Here the target is a volume per atom of 51.051 Å³ for Cs3Rb2I3Br2 (I4/mmm), within 0.060 Å³, and the quantity we vary is the strain along [001] under uniaxial stress. Calculations are done with PBE in SIESTA. Keep in mind that calculations are available only at 0, +0.8, +1.6 and +2.4 %, so the answer has to be one of these settings.

The calculation at 0 % comes out at 50.323 Å³. So far the result is too low. Recall that stretching a crystal usually gives it more volume. Following that, we try +1.6 % next and obtain 50.911 Å³. Not far enough yet. A run further along, at +2.4 %, yields 51.206 Å³. Between +1.6 % and +2.4 % there is no further setting to try, and neither of them is within the tolerance of the target, which lies between their results. The best we can report is +1.6 %, giving 50.911 Å³. If we draw a straight line between the two results, it crosses 51.051 Å³ near +1.98 %.